## Search over biaxial strain in the (10-10) plane for a target mean nearest-neighbour distance in Sb (R-3m)

This section follows a search for the biaxial strain in the (10-10) plane that brings the mean nearest-neighbour distance of Sb (R-3m) to 2.9094 Å, with a tolerance of 0.0010 Å, based on PBEsol runs in the unnamed code. Runs are available at -2.25, -1.5, -0.75 and 0 % and at no other settings, which means the setting in question can only be one of these.

Starting at 0 %, the calculation gives 2.9259 Å. It is known that stretching a crystal usually moves its atoms apart. With the current value too high, this pointed the search toward −0.75 %, and the run there gave 2.9186 Å. Drawing a straight line through the two most recent points puts the target at roughly −1.70 %, and the run at −1.5 %, the nearest available setting, yields 2.9100 Å. This lies within the tolerance, so the search ends here after three runs.